# Finding the share of Si replaced by Ge that gives Si (diamond) a chosen mean nearest-neighbour distance

Using r2SCAN in GPAW, we search for the share of Si replaced by Ge that gives Si (diamond) a mean nearest-neighbour distance of 2.3571 Å, within 0.0050 Å. At settings other than 0, 25, 62.5, 87.5 and 100 %, no runs could be done.

At 25 %, the first calculation gives 2.3745 Å. Because the value is too high and one run gives no direction, a second calculation is done at 62.5 %. The result is 2.4153 Å. A straight line through the last two runs reaches the target at about 9 %. The nearest available setting is 0 %, which gives 2.3596 Å. This meets the target within the tolerance, which ended the search.